This search goes through 13 crystals that contain nitrogen, calculating the elastic constant C11 of each in turn with PET-OMat-S in UPET, until one reaches 508.47 GPa within 20.00 GPa. Known values of the volume per atom, from earlier calculations, for each candidate:

| candidate | structure | volume per atom (Å³) |
|---|---|---|
| Al5Ga2InN8 | P-42m | 11.512 |
| Fe2NCl | P3m1 | 13.317 |
| Ga3As2N | I-4m2 | 19.135 |
| TaW2MoCN3 | P3m1 | 10.520 |
| VN | WC type | 8.612 |
| Ti2NbVCr2N6 | P-3m1 | 9.426 |
| Nb4MoCN4 | R3m | 11.035 |
| Nb4CrC2N3 | P-6m2 | 10.685 |
| AlWN2 | P-3m1 | 9.376 |
| TiMoN | R3m | 12.376 |
| Ti4CN2 | I4/mmm | 11.121 |
| HfVN2 | P-3m1 | 10.656 |
| Cr2W2P3N | P3m1 | 12.633 |

Guiding the choice is a trend from earlier results for crystals that contain nitrogen: those with a larger volume per atom mostly have a lower elastic constant C11. With Ti4CN2 as the starting point, the result is 424.59 GPa. Below target, so the search moves to a smaller volume per atom: Ti2NbVCr2N6 at 9.426 Å³ gives 434.78 GPa. That is too low, so a crystal with a smaller volume per atom is next: VN, whose volume per atom is 8.612 Å³. It gives 680.90 GPa. Linear estimate: a volume per atom near 9.182 Å³. The closest remaining candidate is AlWN2 at 9.376 Å³, which yields 558.15 GPa. Between 9.376 Å³ and 9.426 Å³ is where the volume per atom of the wanted crystal should lie, judging by the results so far and the rule used for the search. No untried candidate lies in that range, so the search ends without a result. The closest value, 558.15 GPa, belongs to AlWN2.